## Finding a crystal with the wanted band gap among crystals that contain phosphorus

Using LDA in GPAW, we go through 9 crystals that contain phosphorus one at a time, looking for a band gap of 0.82 eV within 0.05 eV. The structures used here had already been relaxed with r2SCAN.

We start from the known mean atomic mass of each candidate:

```
candidate	mean atomic mass (u)
BP (R-3m)	20.89
K4HgP2 (R-3m)	59.85
AlGa4As3P2 (Cm)	59.26
Cs2ZrPCl (P-6m2)	84.69
Mo3AsP2 (R32)	70.79
AlIn3Sb2P2 (Cmm2)	84.61
K3PCl6 (Fm-3m)	36.10
AlGa2AsP2 (C222_1)	50.55
Al6PN5 (Cm)	21.91
```

We can use a trend from earlier results. For crystals that contain phosphorus, the band gap is mostly smaller where the mean atomic mass is higher.

The first candidate is AlGa4As3P2, and its band gap comes out as 1.06 eV.

Above the target, so we choose Mo3AsP2, whose mean atomic mass of 70.79 u is higher, and obtain 0.00 eV.

Drawing a straight line through the two latest results, we expect the target near a mean atomic mass of 61.87 u. We take K4HgP2 (59.85 u) and get 0.82 eV.

Close enough to 0.82 eV. This crystal is the one we were after.